# Finding the thickness of a film with (10-10) faces that gives ZnTe (wurtzite) the wanted band gap

For ZnTe (wurtzite), the thickness of a film with (10-10) faces is varied until the band gap is 3.801 eV within 0.030 eV. Each run is a PBE0@PBE calculation in GPAW. Before these runs, all structures were relaxed using PBEsol. The settings open to us are limited to 3.7, 7.4, 11.1 and 14.8 Å.

A first calculation at 7.4 Å yields 3.332 eV.

That is too low, and one run does not show which way to go, so a second run is made at 11.1 Å. It gives 3.269 eV.

The last step went the wrong way, so the next run is at 3.7 Å, on the other side. It gives 3.786 eV.

The search ends with this run, as the result lies within the tolerance.